The aim was a lattice parameter a of 5.6568 Å for TiSe3 (P2_1/m), within 0.0400 Å, by varying the share of Se replaced by Te. Calculations used r2SCAN+D3(BJ) in VASP. Only 0, 33.3, 50, 83.3 and 100 % are available as settings for the runs.

The run at 100 % gives 5.8888 Å. Since the first run used an extreme setting and came out too high, the search could only continue in one direction. 50 % was next and gave 5.5262 Å. From a straight line through the last two results, the target lies at about 68 %. At 83.3 %, the closest setting, the value is 5.7454 Å. The target of 5.6568 Å lies between the results for 50 % and 83.3 %. These settings are neighbours. Neither result is within the tolerance, so the search ends without a match. The closest result, 5.7454 Å, came from 83.3 %. Interpolating linearly between the two gives about 70 %.

We list the runs in the table below. They appear in the order in which they were made.

| share replaced (%) | a (Å) |
|---|---|
| 100 | 5.8888 |
| 50 | 5.5262 |
| 83.3 | 5.7454 |